# Locating the pressure at which In2CoCu (P-6m2) reached the desired density

For In2CoCu (P-6m2), the aim was to find the pressure at which the density came to 9.223 g/cm³, to within 0.040 g/cm³. This was done by calculations with PBEsol, using VASP. Only the settings 0, 3, 6, 9 and 12 GPa were open to calculation.

The search began at 0 GPa, where the value came out at 8.953 g/cm³. Because pressure raises the density, and the value up to this point was too low, 3 GPa was taken as the next setting. It yielded 9.215 g/cm³. It fell within the tolerance, so the search stopped at this point.